The aim here is to find the pressure at which ThFe2 (cubic Laves) attains a change in volume per atom of -5.540 %, to within 0.300 %. The answer comes from calculations with r2SCAN, run in VASP 6.6.1. Within this study, a crystal can be computed at 3, 6, 9 and 12 GPa only.

Starting at 12 GPa gives a value of -9.423 %. The search began at the very edge of the available settings, and that first result fell short. The next step was therefore 9 GPa, and it produced -7.561 %.

A straight line through the last two runs reaches the target at about 5.7 GPa. The nearest available setting is 6 GPa, which gives -5.370 %. The value is acceptably close to -5.540 %, and no further runs are required.